Calculations with PBE in VASP are used to find the biaxial strain in the (0001) plane at which the density of In5AsP4 (R3m) comes to 4.638 g/cm³, to within 0.020 g/cm³. Calculations are available only at -3, -1.5, 0, +1.5 and +3 %.

A first calculation at 0 % yields 4.743 g/cm³. So far the result is too high. It is known that stretching a crystal usually lowers its density. The search therefore moves to +3 %, and the result there is 4.542 g/cm³. A linear estimate from the last two runs places the target at about +1.6 %. The run is made at +1.5 %, the nearest available setting, and gives 4.642 g/cm³. This satisfies the tolerance. The search therefore ends, having required three runs in total.